# Picking one of the crystals of space group P-4m2 that contain carbon by its Young's modulus

Which of 8 crystals of space group P-4m2 that contain carbon has a Young's modulus of 290.84 GPa, within 20.00 GPa? To find out, we calculate the Young's modulus for one candidate after another with PBEsol in GPAW. Below is the formation energy of every candidate as obtained in earlier calculations.

| candidate | formation energy (eV/atom) |
|---|---|
| GeC3 | 0.836 |
| TiSnC2 | 0.382 |
| HfSiC2 | 0.051 |
| SiSnC2 | 0.342 |
| SiC3 | 0.425 |
| TiVC2 | 0.007 |
| TiSiC2 | -0.017 |
| GePbC2 | 0.990 |

For crystals of space group P-4m2 that contain carbon, earlier results suggest that the formation energy and the Young's modulus mostly rise together, so those with a higher formation energy tend to have a higher Young's modulus. This guides the choice. The first candidate is HfSiC2, and its Young's modulus comes out as 104.64 GPa. Below target. The next choice is SiC3, with a higher formation energy of 0.425 eV/atom. Its result is 606.84 GPa. Because the result is too high, we choose SiSnC2 next, whose formation energy of 0.342 eV/atom is lower. Its value is 297.30 GPa. This is the crystal we were looking for, so the search ends here, after three runs.